## Picking a crystal by effective electron mass from among crystals that contain sodium

Which of these 12 crystals that contain sodium has an effective electron mass of 0.27 mₑ? We accept anything within 0.02 mₑ and check candidates one by one with r2SCAN calculations in the unnamed code.

Earlier calculations give us the band gap of every candidate, as listed here:

```
candidate     structure  band gap (eV)
NaCdAgSiS4          I-4            1.9
NaMgAlO3           C2/c            3.4
NaLiAl2O4        C222_1            4.9
KNaAl2Te4          I422            2.0
Na2LiTaSe3S          Cm            3.1
NaLiIn4Ag2S8         C2            1.6
NaBiS2            P-6m2            1.8
KNaLi6Pb2O8          P1            2.0
K2Na3Cl5         I4/mmm            5.6
NaLuSeS          I4_1md            2.3
KNaH2S2              Pm            3.6
Na3SbSeS3           R3m            2.2
```

Among crystals that contain sodium, earlier results show that a larger band gap mostly comes with a larger effective electron mass. This guides which candidate we try next.

1. We start with KNaAl2Te4, and its effective electron mass comes out as 0.34 mₑ.
2. The result exceeds the target. The next choice, NaCdAgSiS4, has a smaller band gap of 1.9 eV and gives 0.26 mₑ.

This result is close enough to 0.27 mₑ, which makes it the crystal we were after.